At which biaxial strain in the (0001) plane does the density of KBiTe2 (R-3m) reach 5.49 g/cm³, within 0.01 g/cm³? We answer this with PBE calculations in the unnamed code. Only the settings -0.8, 0, +0.8 and +1.6 % are available for runs.

The first run, at −0.8 %, gives 5.54 g/cm³. The value so far is too high. Since stretching a crystal usually lowers its density, the search moves to +0.8 %, which gives 5.44 g/cm³. A straight line through the last two runs reaches the target at about 0.00 %. The nearest available setting is 0 %, which gives 5.49 g/cm³. The target of 5.49 g/cm³ is met within the tolerance, so no further run is needed.